My aim was to find the biaxial strain in the (100) plane for which the volume per atom of NiCuO2 (I4_122) comes to 10.345 Å³ with an accuracy of 0.005 Å³. I did this with HSE06 in the unnamed code. Runs were possible only at 0, +1, +2 and +3 %, so I had to choose from these values.

At 0 %, where I began, the value came out as 10.251 Å³.
The value so far was too low. Since stretching a crystal usually gives it more volume, I moved to +1 %, which gave 10.285 Å³.
Using the last two runs for a linear estimate, I expected the target at roughly +2.8 %. At +3 %, the closest setting I had, the result was 10.344 Å³.
That is close enough to the target of 10.345 Å³, and the search ended after three runs.